## Which pressure gives CsCaF3 (cubic perovskite) the wanted minimum direct gap

The aim is to find the pressure at which the minimum direct gap of CsCaF3 (cubic perovskite) comes to 9.704 eV, within 0.030 eV, using HSE06 calculations in Quantum ESPRESSO. PBEsol was used beforehand to relax the crystal structures. The accessible settings are limited to 0, 2, 4 and 6 GPa, and no intermediate values can be run.

A first run at 0 GPa yields 9.297 eV. With the first run at the end of the available range and its result too low, all remaining candidates lie on one side. 4 GPa is tried next and gives 9.691 eV. That result lies within the tolerance, so the search stops here after two runs.